The aim of this part was to find the biaxial strain in its plane at which the band gap of W3Se2S4 (single layer) reached 1.625 eV, within 0.050 eV. To answer this, calculations were run with PBEsol in VASP. Calculations could be done only for the settings 0, +1.5, +3 and +4.5 %, and no values between or beyond these were available.

The search began at 0 %, with a result of 1.873 eV. With the first result too high at the outermost setting, only one direction was left to search. I then ran +1.5 %, and it gave 1.640 eV. At +1.5 % the value was 1.640 eV, which met the target. The search took two runs.